Among 13 crystals that contain calcium, we look for one with a Debye temperature of 300.3 K, within 10.0 K. Each candidate is calculated in turn, using CHGNet 0.3.0 in the chgnet package. We already have the volume per atom for each candidate from previous calculations:

| candidate | structure | volume per atom (Å³) |
|---|---|---|
| CaCoCO2 | P4/mmm | 10.6 |
| CaSnO3 | cubic perovskite | 13.5 |
| Ca2VGeO6 | P4/mmm | 11.2 |
| Ca2TiGeO6 | P4/mmm | 11.3 |
| CaCdCo4O8 | F-43m | 11.0 |
| Ca2ScVO6 | P2_1/c | 11.9 |
| Ca3PbO | Pm-3m | 23.4 |
| CaZn5 | P6/mmm | 17.9 |
| Ca6Ti2CoNiO12 | R32 | 12.3 |
| CaNi5 | P6/mmm | 13.6 |
| BaCaMn2O6 | P4/mmm | 12.0 |
| Ca2Fe2BrClO4 | Cm | 17.4 |
| CaFeBrO2 | C2/m | 17.9 |

In earlier results for crystals that contain calcium, candidates with a larger volume per atom have mostly had a lower Debye temperature, which points the search in a useful direction.

1. The search begins with BaCaMn2O6, which gives 311.9 K.
2. To bring the value down, we pick Ca6Ti2CoNiO12, whose volume per atom of 12.3 Å³ is larger. This yields 497.4 K.
3. Contrary to the rule of thumb, Ca6Ti2CoNiO12 takes us further from the target. The volume per atom is clearly not the only factor, and the search goes on. To bring the value down, we pick Ca2Fe2BrClO4, whose volume per atom of 17.4 Å³ is larger. This yields 295.2 K.

This is the crystal we were looking for, and the search ends here.